# Strain along [111] under uniaxial stress as a control on the mean nearest-neighbour distance of InP (zinc blende)

Calculations with PET-MAD-S 1.6 in UPET 0.3.1 are used to determine the strain along [111] under uniaxial stress at which InP (zinc blende) has a mean nearest-neighbour distance of 2.5409 Å, to within 0.0008 Å. No settings other than -1.5, -1, -0.5 and 0 % were considered in the runs.

At 0 %, the initial run returns 2.5565 Å. The current value is too high, and the physics offers a clear guide here: stretching a crystal usually moves its atoms apart. Following this, the search turns to -1 %, where the value is 2.5467 Å. Fitting a straight line to the last two results gives an estimate of about -1.59 %. The nearest available choice is -1.5 %, where the calculation returns 2.5415 Å. That result is close enough to the target, so no further runs are needed. In total the search took three runs.

The following table summarizes each of the runs described above, in order of execution.

| strain (%) | mean nearest-neighbour distance (Å) |
|---|---|
| 0 | 2.5565 |
| -1 | 2.5467 |
| -1.5 | 2.5415 |